Using PBE in CP2K, we look for the biaxial strain in the (0001) plane at which Ag (hcp) reaches a density of 9.94 g/cm³, allowing 0.02 g/cm³ either way. Only a fixed set of settings is available for runs, namely -1.5, -0.75, 0, +0.75 and +1.5 %.

The first run, at 0 %, gives 10.03 g/cm³.

So far the result is too high. The physics helps here: stretching a crystal usually lowers its density. Following that, we go to +0.75 %, which gives 9.94 g/cm³. That lands within the tolerance, so we are done after two runs.